## On the strain along [110] under uniaxial stress at which TiN (rock salt) attains a set volume per atom

Target: a volume per atom of 9.089 Å³ for TiN (rock salt), within 0.006 Å³, reached by adjusting the strain along [110] under uniaxial stress. Each run is a GFN1-xTB calculation in tblite 0.8.0. Runs can be performed at the following settings only: -3.6, -2.4, -1.2 and 0 %.

First, 0 % is tried, giving 9.175 Å³.

So far the result is too high. It is known that stretching a crystal usually gives it more volume. The next setting was therefore -2.4 %, which gave 9.090 Å³.

This is close enough to the target. The search was completed in two runs.